### Screening crystals that contain zinc by minimum direct gap

The search covers 10 crystals that contain zinc. The goal is a minimum direct gap within 0.10 eV of 3.74 eV, computed with PBEsol in Quantum ESPRESSO for one candidate after another. From earlier calculations, the candidates have the following formation energies:

| candidate | formation energy (eV/atom) |
|---|---|
| ScZn2Se3F (P-6m2) | −1.322 |
| ZnPbSe2 (R3m) | −0.419 |
| Mg4ZnO5 (Immm) | −2.505 |
| ZnAl6SiN8 (Pm) | −1.317 |
| MgZn4S5 (R3m) | −0.933 |
| Zn2HgSe2S (Imm2) | −0.515 |
| Ba2ZnB2O6 (R-3m) | −2.559 |
| Zn2TeSe (P3m1) | −0.494 |
| ZnBeHg2Te4 (Pmm2) | −0.211 |
| Mg2Zn2CdSe5 (R3m) | −0.840 |

The choice follows a trend from earlier results for crystals that contain zinc: where the formation energy is higher, the minimum direct gap is mostly smaller.

1. The first calculation, for ZnPbSe2, gives a minimum direct gap of 1.35 eV.
2. The value is too low. Moving to a lower formation energy, we take Ba2ZnB2O6, whose formation energy is −2.559 eV/atom, and obtain 3.69 eV.

The result meets the target, so this crystal ends the search.